Target: an effective hole mass of 1.60 mₑ for Mg2SiGeN4 (Pc), tolerance 0.01 mₑ. Variable: strain along [100] under uniaxial stress. Calculations: PBEsol in VASP 6.6.1. Runs are available only at the following settings: -1.6, -0.8, 0, +0.8 and +1.6 %.

The search starts at 0 %, which gives 1.53 mₑ.

Since the result falls short of the target and a single point gives no direction, a probe at +0.8 % follows. It returns 1.57 mₑ.

By a linear estimate, the target lies at about +1.40 %. Running at the nearest available setting, +1.6 %, gives 1.60 mₑ.

The target of 1.60 mₑ is met within tolerance, and the search stops here.